**Search over strain along [100] under uniaxial stress for a target effective hole mass in HfTiI8 (P2)**

The strain along [100] under uniaxial stress is sought at which HfTiI8 (P2) has an effective hole mass of 0.642 mₑ (tolerance 0.004 mₑ). Runs are done with PBE in CP2K. Relaxation of the structures had been done separately with PBE+D3(BJ). The available settings are limited to -1, -0.5, 0, +0.5 and +1 %, and no runs are possible in between.

Starting at 0 %, the result is 0.616 mₑ. This is too low, and the direction is not yet known. A second run at +1 % gives 0.668 mₑ.

A straight line through the two latest points meets the target near +0.50 %, so +0.5 % is chosen. Result: 0.640 mₑ. That meets the target of 0.642 mₑ within the set tolerance, so no further runs are needed.